Using MACE-MPA-0 in MACE, we vary the biaxial strain in the (0001) plane for WSiC2 (P6_3mc) until its maximum zone-centre phonon frequency without LO shift comes to 775 cm⁻¹, within 4 cm⁻¹. Only the settings -3, -2, -1 and 0 % are available for runs.

The search begins with a run at 0 %, which gives 698 cm⁻¹.

An extreme setting was used first, and the result was too low. The remaining candidates all lie on one side of it. Next is -2 %, with a result of 752 cm⁻¹.

From the last two runs, a linear estimate places the target at about -2.9 %. At -3 %, the nearest available setting, we obtain 776 cm⁻¹.

That is close enough to the target of 775 cm⁻¹, and the search stops.